Calculations with PBEsol, done in VASP 6.6.1, are used to find the biaxial strain in the (001) plane at which the Fermi velocity of Hf2Au (I4/mmm) comes to 4.448 ×10⁵ m/s, within a tolerance of 0.040 ×10⁵ m/s. For reference, the available settings are 0, +0.8, +1.6 and +2.4 %, and no others.

A first run is made at 0 %. The result is 4.936 ×10⁵ m/s. A value above the target at the outermost setting leaves settings on one side only. The next, +0.8 %, yields 4.706 ×10⁵ m/s.

A linear estimate based on the two most recent runs points to about +1.70 %. Running at the nearest setting, +1.6 %, gives 4.440 ×10⁵ m/s. That is close enough to the target of 4.448 ×10⁵ m/s, and the search stops here.